# Thickness of a film with (11-20) faces at which GeC (R-3m) attains the wanted work function

The thickness of a film with (11-20) faces at which the work function of GeC (R-3m) reaches 4.492 eV within 0.008 eV is sought. It is determined by PBE calculations with SIESTA 5.4.2. The settings available for runs are limited to 4.9, 6.5, 8.1 and 9.8 Å.

At 6.5 Å, a value of 4.591 eV is obtained. This is too high, and the direction is not yet known, so a second run is made at 4.9 Å. It gives 4.622 eV. This moved away from the target, so the next run is made at 8.1 Å on the other side, yielding 4.488 eV. This result lies within the tolerance of the target value, so no further runs were made.